Our aim is to tune the strain along [1-100] under uniaxial stress until the volume per atom of Ga2InAs2P (P3m1) equals 24.347 Å³ within 0.020 Å³, with every step computed using PBE in the unnamed plane-wave code. For this question we are restricted to runs at -3.6, -2.4, -1.2 and 0 %.

Starting at 0 %, we obtain 24.642 Å³. The result up to this point is too high. It is known that stretching a crystal usually gives it more volume, so the setting has to be shifted accordingly, and with -2.4 % the calculation gives 24.336 Å³. That is within the tolerance around the target of 24.347 Å³, which brings the search to an end.